We want to find the pressure at which WMoN2 (P-3m1) has a mean nearest-neighbour distance of 2.1376 Å, to within 0.0010 Å. The calculations use AM05 in VASP 6.6.1. Calculations can be done at 0, 4, 8 and 16 GPa and at no other settings.

A first run at 0 GPa comes out at 2.1622 Å. We are too high at the moment. Recall that pressure usually brings the atoms closer together. Following that, we try 4 GPa next, which gives 2.1556 Å. The last two runs, joined by a straight line, point to roughly 14.9 GPa. We take 16 GPa, the nearest option, which gives 2.1376 Å. This is within the tolerance, and no further runs are needed.